Finding the biaxial strain in the (100) plane that gives In4Se3S (Cm) the wanted strain normal to the plane

Question: which biaxial strain in the (100) plane brings the strain normal to the plane of In4Se3S (Cm) to 0.9 %, within 0.2 %? We use PET-MAD-S 1.6+D3(BJ) calculations in UPET 0.3.1 to find out. Pick the setting from this list: -3, -1.5, +1.5 and +3 %. Other values cannot be run.

We start at +3 %. The result is -2.3 %.

With -1.5 % we get 0.9 %. We chose this setting because the last value was too low and a crystal that is stretched in a plane usually gets thinner across it.

The result is within the tolerance. The search is done.